Using GPAW 26.7.0 at the HSE06@PBE level, we search for the number of layers at which GeSe (Pnma) attains a minimum direct gap of 1.328 eV, to within 0.008 eV. Prior to these calculations, all structures were relaxed using rev-vdW-DF2. The search is restricted to the discrete settings 1, 2, 3 and 4 layers.

At 3 layers, the first run returns 1.379 eV.

As the result lies above the target and the direction of change is not yet known, a second calculation is carried out at 1 layer. It gives 1.488 eV.

The last step moved in the wrong direction, so the next run is at 4 layers, on the other side. It gives 1.333 eV.

As this matches 1.328 eV within the tolerance, the procedure is complete after three runs.

For reference, the complete set of runs is given below in order of execution.

| layers | minimum direct gap (eV) |
|---|---|
| 3 | 1.379 |
| 1 | 1.488 |
| 4 | 1.333 |